Target: maximum zone-centre phonon frequency without LO shift of 294.91 cm⁻¹, tolerance 30.00 cm⁻¹. Candidates: 11 crystals of space group P6_3mc. Method: PET-MAD-S 1.6+D3(BJ). Program: UPET. Calculations are made one candidate at a time. Known values of mean atomic mass for all candidates:

| candidate | mean atomic mass (u) |
|---|---|
| GaInS2 | 62 |
| Ga2TeSe | 87 |
| BiTeI | 154 |
| CaAlBiO | 73 |
| ZrSiC2 | 36 |
| HfSiC2 | 58 |
| WSeS | 98 |
| LaTeCl | 101 |
| CaAlAsO | 39 |
| MoPBr | 69 |
| InTeCl | 93 |

Among crystals of space group P6_3mc, a higher mean atomic mass has mostly gone with a lower maximum zone-centre phonon frequency without LO shift in earlier results. The next candidate is chosen on this basis.

The search begins with HfSiC2, which gives 898.47 cm⁻¹. Above target. Selecting a higher mean atomic mass: LaTeCl, mean atomic mass 101 u, result 182.38 cm⁻¹. From a linear estimate, the target corresponds to a mean atomic mass near 94 u. InTeCl, with 93 u, is the nearest remaining choice and gives 218.43 cm⁻¹. Linear estimate: target at mean atomic mass ≈ 76 u. Nearest remaining candidate: CaAlBiO, mean atomic mass 73 u. Result: 752.86 cm⁻¹. The two most recent results, on a straight line, reach the target at a mean atomic mass of approximately 90 u. Calculated next: Ga2TeSe (87 u), with 296.10 cm⁻¹. The value lies within the tolerance around the target of 294.91 cm⁻¹, so this crystal is the one sought.